## Crystals that contain indium screened for a given band gap

The aim was to find which of 10 crystals that contain indium had a band gap of 2.48 eV, within 0.05 eV. The band gap was calculated for one candidate at a time with G0W0@PBE in VASP. Relaxation of the structures had been done with r2SCAN, ahead of the calculations listed here. For all candidates the mean atomic mass was known in advance:

| candidate | structure | mean atomic mass (u) |
|---|---|---|
| YIn5N6 | P-3m1 | 62.25 |
| Ga3InP4 | P-4m2 | 55.99 |
| AlInS3 | R3c | 47.60 |
| YSc2InO6 | R3 | 38.96 |
| GaInP2 | P3m1 | 61.62 |
| ScAl2InN4 | P4mm | 33.72 |
| AlInAs2 | P-4m2 | 72.91 |
| AlInAs2 | R3m | 72.91 |
| AlGaIn2P4 | P-42m | 56.28 |
| Ga2InP3 | I-4m2 | 57.86 |

Among crystals that contain indium, earlier results had shown that the band gap was mostly smaller where the mean atomic mass was higher. The candidates were picked with this in mind.

YSc2InO6 came first and gave a band gap of 5.17 eV. Too high, so the search moved to a higher mean atomic mass, choosing AlInAs2 (P-4m2) at 72.91 u. It gave 1.31 eV. By a straight line through the last two points, the target lay at a mean atomic mass of about 62.62 u. Among the remaining candidates YIn5N6 was nearest (62.25 u) and gave 0.81 eV. Against the rule of thumb, YIn5N6 took the result further from the target. The mean atomic mass was clearly not the only factor, and the search continued. Since the value fell short of the target, AlInS3, with its lower mean atomic mass of 47.60 u, was taken next, giving 2.45 eV. The crystal sought had been found, after four runs.